## Searching crystals that contain barium for a chosen bulk modulus

The task is to find, among 9 crystals that contain barium, one with a bulk modulus of 148 GPa, give or take 5 GPa. Each candidate is calculated in turn with SevenNet-0 in SevenNet.

The following table shows the formation energy of each candidate. These values come from earlier calculations.

| candidate | structure | formation energy (eV/atom) |
|---|---|---|
| BaGe2O5 | P-1 | −2.0128 |
| Ba4ZrHfTi2O12 | I4/mmm | −3.2279 |
| BaCaSn2O6 | P4/mmm | −2.1685 |
| Ba4ZnCdSn2 | R-3m | −0.5232 |
| BaRu2SnO6 | Imm2 | −1.3976 |
| BaHf2PbO6 | Pmm2 | −3.0102 |
| Ba2Pt3O8 | R-3m | −1.2516 |
| Ba2TiTaO6 | P4/mmm | −3.0568 |
| Ba2Sr2BiSb | Imm2 | −0.8720 |

The choice of candidates draws on a trend seen in crystals that contain barium. There, a higher formation energy mostly goes with a lower bulk modulus.

First up is Ba2TiTaO6, with a result of 154 GPa.

That is too high, so the next candidate should have a higher formation energy. The choice is BaHf2PbO6, whose formation energy is −3.0102 eV/atom. It gives 146 GPa.

This crystal is the one the search was looking for.